## A crystal with a wanted surface energy among films with (111) faces

Among 11 films with (111) faces, we search for one with a surface energy of 2.73 J/m² within 0.09 J/m², calculating each candidate separately with PET-OMAD-S in UPET.

Before starting, we collect the mean nearest-neighbour distance of each candidate from earlier calculations in a table.

| candidate | crystal structure | film | mean nearest-neighbour distance (Å) |
|---|---|---|---|
| V(111) | bcc | 16.2 Å | 2.47 |
| YSn3(111) | Cu3Au type | 8.1 Å | 3.17 |
| Zr3Al(111) | Cu3Au type | 5.1 Å | 2.89 |
| Ag(111) | fcc | 11.7 Å | 2.85 |
| NbIr3(111) | Cu3Au type | 4.5 Å | 2.60 |
| CaCl2(111) | fluorite | 11.5 Å | 2.86 |
| PtSn2(111) | fluorite | 7.6 Å | 2.76 |
| Sn(111) | fcc | 13.7 Å | 3.25 |
| Ta3Cu(111) | Cu3Au type | 9.3 Å | 2.77 |
| YIn3(111) | Cu3Au type | 10.7 Å | 3.15 |
| Cu2O(111) | Pn-3m | 9.8 Å | 1.82 |

Here we rely on earlier results for films with (111) faces, in which a larger mean nearest-neighbour distance mostly goes together with a lower surface energy. For CaCl2(111), the first candidate, the result is 0.18 J/m². To bring the value up, the next candidate has a smaller mean nearest-neighbour distance: V(111) (2.47 Å). It returns 2.77 J/m². This is the crystal we were looking for, so the search ends.